To find out which pressure brought the mean nearest-neighbour distance of AgSbSe2 (P3m1) to 2.5817 Å (within 0.0010 Å), I did a series of calculations in GPAW with PBEsol. The calculations could only be run at 0, 2, 4 and 6 GPa.

The first run, at 0 GPa, gave 2.5953 Å. Since pressure usually brings the atoms closer together and the current value was too high, the next run went to 4 GPa. That run gave 2.5776 Å.

The results at 0 GPa and 4 GPa bracketed the target, so I ran 2 GPa next, between them, and got 2.5847 Å. Neither 2 GPa nor 4 GPa gave a result within the tolerance, although these two neighbouring settings straddled 2.5817 Å. Interpolating linearly between them gave about 2.8 GPa. Of the two, 2 GPa came closest with 2.5847 Å.